Goal: an effective electron mass of 0.28 mₑ, within 0.05 mₑ, among 14 crystals of space group Cm. Candidates are run singly with LDA in VASP 6.6.1.

For each candidate, the band gap is available from earlier calculations. The values are as follows.

| candidate | band gap (eV) |
|---|---|
| Ga2Cd3GeO8 | 0.5 |
| In2IBr | 0.6 |
| La3ScO6 | 3.5 |
| Ga2Cd3SnO8 | 0.5 |
| Al2Cd3SiO8 | 1.1 |
| Sc2GeSnO7 | 3.6 |
| Mg2Zn3O5 | 1.6 |
| Ge3C5 | 1.0 |
| Y3Ga2In3N8 | 1.1 |
| GaInSe3 | 0.3 |
| LaYSc2O6 | 3.2 |
| Ga2Cd3SiO8 | 0.8 |
| AlGa4As5 | 0.7 |
| Zn5CdSe3S3 | 1.0 |

For crystals of space group Cm, earlier results link a larger band gap to a larger effective electron mass in most cases. This trend guides which candidate comes next.

Candidate one, La3ScO6, yields 2.38 mₑ.

The value is too high. GaInSe3, whose band gap is smaller at 0.3 eV, gives 0.18 mₑ.

The value is too low. Ga2Cd3GeO8, whose band gap is larger at 0.5 eV, gives 0.19 mₑ.

AlGa4As5 follows, chosen for its larger band gap of 0.7 eV. Result: 0.04 mₑ.

AlGa4As5 does not follow the rule of thumb. Its result moved away from the target, so band gap alone does not decide. Al2Cd3SiO8 follows, chosen for its larger band gap of 1.1 eV. Result: 0.29 mₑ.

This is close enough to 0.28 mₑ. The crystal sought has been found after five runs.